Using GPAW 26.7.0 with PBE+D3(BJ), we determined which biaxial strain in the (0001) plane brings the mean nearest-neighbour distance of Ga3InSe4 (P3m1) to 2.5023 Å, allowing a deviation of 0.0010 Å. Runs are available at -2, -1, 0, +1 and +2 % and at no other settings.

At 0 %, the calculated value is 2.5170 Å. The current value is too high. As stretching a crystal usually moves its atoms apart, the appropriate next setting is −2 %, and this yields 2.5022 Å. This lies within the tolerance, and the search ends here. Exactly 2.5023 Å would be expected near −1.99 %, as estimated by interpolation between the runs.